Finding the biaxial strain in the (11-20) plane at which Mg2PBr (R3m) has the band gap we want

The goal is a band gap of 0.41 eV for Mg2PBr (R3m), within 0.01 eV. We look for the biaxial strain in the (11-20) plane that gives it. The runs use PBE in Quantum ESPRESSO. There are runs at -3, -2, -1 and 0 %. Those are the only settings we can use.

The search begins at 0 %, which gives 0.45 eV.

With the extreme setting yielding an excessive value in the first run, the remaining candidates all lie on a single side. The subsequent calculation at −1 % returns 0.39 eV.

So no available setting meets the target of 0.41 eV. The neighbours −1 % and 0 % bracket it. Both results miss the tolerance. The nearer one is −1 %, giving 0.39 eV. A linear estimate puts the target at about −0.7 %.